**Finding the right biaxial strain in the (100) plane for a chosen mean nearest-neighbour distance in MnCo6Pt (P4/mmm)**

The aim is to find the biaxial strain in the (100) plane that gives MnCo6Pt (P4/mmm) a mean nearest-neighbour distance of 2.463 Å, within 0.001 Å. This is worked out with a series of calculations using PBEsol in VASP. Results can be obtained for -0.75, 0, +0.75 and +1.5 % and nothing in between.

We start at 0 % and get 2.452 Å. The value so far is too low. Since stretching a crystal usually moves its atoms apart, the next setting to try is +1.5 %, which gives 2.463 Å. This is close enough to the target of 2.463 Å, and the search stops.